Our target is a band gap of 3.46 eV for MgZnO2 (P-4m2), within 0.01 eV. We vary the biaxial strain in the (100) plane and calculate each setting with G0W0@PBE in VASP. The structures come from an earlier relaxation with PBE. We restrict the search to -1.2, 0, +1.2 and +2.4 %, since these are the only settings at which a run is possible.

We start with 0 % and obtain 3.59 eV. The value lies above the target. A single run gives no direction, so we add a second run at -1.2 %, which gives 3.61 eV.

The value drifts the wrong way, so we switch to the other side with +1.2 % and obtain 3.46 eV. This result meets the target within the tolerance, and the search ends.